The aim is to find the share of F replaced by H at which the density of NaF (rock salt) reaches 2.66 g/cm³, to within 0.07 g/cm³. This is answered with PBEsol calculations in Quantum ESPRESSO. Only the settings 0, 25, 50, 75 and 100 % are available for these runs.

A first calculation at 25 % returns 2.44 g/cm³. This is below the target, and a single run does not show which way to move, so a second run is made at 0 %. It gives 2.78 g/cm³. No setting meets the tolerance. The target of 2.66 g/cm³ lies between the results for the neighbouring settings 0 % and 25 %, but neither is close enough. The nearer is 0 %, at 2.78 g/cm³. A straight line between the two results reaches the target at about 9 %.